The target is a Poisson's ratio of 0.340 for TiAlCu2 (Heusler), within 0.001. The setting to vary is the pressure. Each run uses PET-OMAD-S in UPET. The choice of setting is limited to 0, 4, 8 and 16 GPa.

The calculation at 0 GPa comes first. It gives 0.330.

The first value was too low, and it came from an end setting. Only one direction is open. The next run uses 8 GPa and gives 0.340. Result: 8 GPa gives 0.340. This is close enough to 0.340. In total, two runs were made.